For ScNbInC (P6_3mc) I wanted the thickness of a film with (10-10) faces at which the work function reaches 4.03 eV, within 0.03 eV. I searched for it with PBE calculations in the unnamed plane-wave code. The available settings are 5.6, 8.4, 11.3 and 14.1 Å. No runs are possible between or beyond these values.

The search began at 14.1 Å, with a result of 3.35 eV. My first run used a setting at one end of the available range, and its value was already too low. That left only the settings on one side, so I ran 8.4 Å next, which gave 3.51 eV. Since the last step helped but fell short, I moved on to 5.6 Å, which gave 4.04 eV. Since this lies within the tolerance, no further runs were needed. The search took three runs in total.